**A target electronic permittivity among crystals of space group C2/m that contain oxygen**

Which of 13 crystals of space group C2/m that contain oxygen has an electronic permittivity of 4.7, within 0.1? We calculate the electronic permittivity candidate by candidate with r2SCAN in the unnamed code.

The table below lists the band gap of each candidate from earlier calculations.

```
candidate   band gap (eV)
NbGaO4               4.05
ThZr2O6              5.02
Si3GeO8              4.90
Al2GaAg3O6           1.65
Na2CO3               4.84
Ba2LaNbO6            3.62
WPb2O5               3.36
KTlO                 1.50
LuYO3                4.73
Ba2Ag2O3             2.14
MgV2O6               2.95
Mg2SiGeO6            4.57
Al2Ga2SnO8           3.72
```

Among crystals of space group C2/m that contain oxygen, a larger band gap has mostly gone together with a lower electronic permittivity in earlier results, and the search makes use of this.

For Mg2SiGeO6, the first candidate, we obtain an electronic permittivity of 3.4.

This is too low, so we take a crystal with a smaller band gap next: Ba2Ag2O3, whose band gap is 2.14 eV. It gives 4.2.

To raise the result, we pick KTlO, whose band gap is smaller at 1.50 eV. The calculation gives 4.6.

This crystal is the one the search looks for, and the search ends after three runs.